Task: among 10 crystals of space group I-42d, find one with a formation energy of -0.720 eV/atom, within 0.060 eV/atom. I compute one candidate at a time, using MACE-MPA-0 in MACE 0.3.16. Each candidate's mean nearest-neighbour distance, taken from earlier calculations, is shown below.

```
candidate	mean nearest-neighbour distance (Å)
AlAgTe2	2.7048
Ga2SiSe	2.4376
ScAgS2	2.4921
Mg2SO	2.1252
AgBO2	1.7454
MgGeBi2	2.8074
CdSnAs2	2.6652
VS2	2.2221
CuSnP2	2.3578
InAlN2	1.9722
```

Earlier results for crystals of space group I-42d show that those with a larger mean nearest-neighbour distance mostly have a higher formation energy. I use this to choose candidates. MgGeBi2 comes first. It gives 0.124 eV/atom. The result is above the target, so the next pick has a smaller mean nearest-neighbour distance. That is CuSnP2, with 2.3578 Å, and it gives -0.030 eV/atom. Too high. Moving to a smaller mean nearest-neighbour distance, the next choice is InAlN2 (1.9722 Å), which yields -0.689 eV/atom. This is the crystal I was looking for.